Screening crystals of space group P4/mbm for a given mean nearest-neighbour distance

Which of 14 crystals of space group P4/mbm has a mean nearest-neighbour distance of 3.314 Å, within 0.060 Å? To answer this, I calculated the mean nearest-neighbour distance of one candidate after another with PET-MAD-S 1.6 in UPET.

The following table lists the mean atomic mass of each candidate, which was known before the search.

```
candidate  mean atomic mass (u)
KAsTe2                    92.30
Zr3Ga2                    82.62
RbSrCl3                   55.89
YB4                       26.43
K3SiH7                    13.86
NaAsTe2                   88.28
RbAsTe2                  103.90
Mo3B2                     61.89
KSrI3                    101.48
KSrCl3                    46.61
LuB2C2                    44.12
CsSnI3                   126.46
Sr2MgWO6                  47.94
CsAsTe2                  115.76
```

To choose among the candidates, I relied on earlier results for crystals of space group P4/mbm: in these, the mean nearest-neighbour distance is mostly larger where the mean atomic mass is higher. For the first candidate, Zr3Ga2, the calculation gives 2.721 Å. Since the result falls short of the target, the next candidate has a higher mean atomic mass. I took CsAsTe2 (115.76 u) and obtained 3.049 Å. Because this is too low, I picked CsSnI3 next, with a higher mean atomic mass (126.46 u). The calculation yields 3.306 Å. This crystal is therefore the one I was looking for.